# Tuning the density of NaNiO2 (C2/m) by biaxial strain in the (001) plane

The task is to locate the biaxial strain in the (001) plane at which NaNiO2 (C2/m) reaches a density of 4.896 g/cm³, with a tolerance of 0.010 g/cm³. Calculations were done with PBEsol in VASP. Runs are available only at -3.6, -2.4, -1.2 and 0 %.

Starting at 0 % yields 4.824 g/cm³. At this stage the value is too low. Given that stretching a crystal usually lowers its density, -2.4 % is the setting to try. It returns 4.979 g/cm³. Drawing a straight line through the last two results puts the target near -1.1 %. At -1.2 %, the nearest setting available, the result is 4.901 g/cm³. Since this is within tolerance, the search ends after three runs.

The table below gives every run from this memo, in order of execution.

| strain (%) | density (g/cm³) |
|---|---|
| 0 | 4.824 |
| -2.4 | 4.979 |
| -1.2 | 4.901 |